Screening crystals that contain cadmium for a target effective electron mass

Among 15 crystals that contain cadmium, the one with an effective electron mass of 0.204 mₑ, within 0.020 mₑ, was sought by calculating one candidate after another with GLLB-SC in GPAW 26.7.0. Before these calculations, all structures were relaxed with PBE. The table below lists the minimum direct gap of each candidate, as known from earlier calculations.

```
candidate    structure  minimum direct gap (eV)
ZnCdHgTe3         P3m1                     0.40
BaCd2P2          P-3m1                     1.47
Ga2CdSe4           I-4                     2.38
Mg3Cd5Te8         Amm2                     2.16
CdPbF4          P4/mmm                     5.81
CaZnCdTe3         P3m1                     1.53
ZnBeCdS3          P3m1                     3.15
CaZnCdS3          P3m1                     2.89
CaCdF4            Pmmn                     7.73
TiTl2CdTe4       I-42m                     2.06
ZnCdPb6Se8        P2/m                     1.11
Cd3HgS4           P3m1                     1.43
BeCd2TeSe2        P3m1                     1.76
MgZnCdS3          P3m1                     3.08
Mg2Cd2TeSe3       Pmm2                     2.11
```

Since earlier results for crystals that contain cadmium mostly pair a larger minimum direct gap with a larger effective electron mass, candidates were chosen with this in mind.

The first calculation, for CaZnCdTe3, gives an effective electron mass of 0.127 mₑ. Since the result lies below the target, the next candidate has a larger minimum direct gap. It is Ga2CdSe4, at 2.38 eV, and it gives 0.163 mₑ. From a straight line through the last two results, the target should lie at a minimum direct gap of about 3.35 eV. Among the remaining crystals, ZnBeCdS3, at 3.15 eV, is closest and gives 0.232 mₑ. A linear estimate based on the last two results suggests a minimum direct gap of about 2.84 eV. The nearest remaining candidate is CaZnCdS3, at 2.89 eV, with a result of 0.223 mₑ. This is the crystal that was sought, and the search ends here.